This run series determines the biaxial strain in the (001) plane at which the volume per atom of In3Sb2As (Imm2) reaches 32.88 Å³, within 0.03 Å³. Each run is an r2SCAN+D3(BJ)-ATM calculation in the unnamed plane-wave code. Runs are possible only at the following settings: 0, +0.75, +1.5 and +2.25 %.

A first calculation is made at 0 %. It returns 32.46 Å³.
The current value is too low. It is known that stretching a crystal usually gives it more volume. The search therefore moves to +0.75 %, which gives 32.67 Å³.
A straight line through the last two runs reaches the target at about +1.50 %. The nearest available setting is +1.5 %. The run at +1.5 % gives 32.87 Å³.
The target of 32.88 Å³ is reached within the tolerance. The search stops after three runs.

The table below lists all runs described above, in the order in which they were made.

| strain (%) | volume per atom (Å³) |
|---|---|
| 0 | 32.46 |
| 0.75 | 32.67 |
| 1.5 | 32.87 |